Which of 10 crystals of three elements has a band gap of 0.7 eV, within 0.1 eV? This was determined by calculating the band gap of one candidate at a time in VASP with PBE+D3(BJ). The crystal structures had been relaxed beforehand with r2SCAN, a different method from the one used here. Values of mean atomic mass are known in advance for all candidates and are shown below.

| candidate | mean atomic mass (u) |
|---|---|
| Rb3K3Bi2 (P-6m2) | 98.96 |
| CaZnF4 (P4/mmm) | 30.24 |
| Te6Br2O11 (Cmcm) | 57.97 |
| CuPN2 (I-42d) | 30.63 |
| Be4Se3S5 (P1) | 36.11 |
| In5Sb2P3 (R3m) | 91.05 |
| ZnCdTe2 (P4/mmm) | 108.25 |
| CsTlCl3 (Fm-3m) | 88.73 |
| AlGa4As5 (Imm2) | 68.05 |
| Cd3TeSe2 (P6_3mc) | 103.80 |

Among crystals of three elements, band gap mostly falls as mean atomic mass rises according to earlier results. This trend was used to pick the next candidate. In5Sb2P3 was calculated first and gives 0.0 eV. As the result is below the target, AlGa4As5 was chosen next for its lower mean atomic mass (68.05 u). This gives 0.7 eV. With the target of 0.7 eV matched within tolerance, the search ends at this crystal after two runs.